**Determination of the biaxial strain in the (0001) plane at which Si3Sn5 (P3m1) attains a specified strain normal to the plane**

At what biaxial strain in the (0001) plane does the strain normal to the plane of Si3Sn5 (P3m1) reach 0.64 %, within 0.09 %? Calculations with PBEsol in GPAW are used to answer this. The available runs are limited to the settings -1.5, -0.75, +0.75 and +1.5 %.

At +0.75 %, the starting point, the result is -0.42 %. The search has so far produced a value that is too low. Because a crystal that is stretched in a plane usually gets thinner across it, it proceeds to -1.5 %, where the result is 0.89 %. The straight line through the two most recent results meets the target at about -1.07 %. The nearest possible setting is -0.75 %, and it gives 0.44 %. The search ends without a setting within the tolerance. Neighbouring settings -1.5 % and -0.75 % give results on either side of 0.64 %. Of these, -0.75 % is closer, with 0.44 %. Interpolating linearly places the target at about -1.08 %.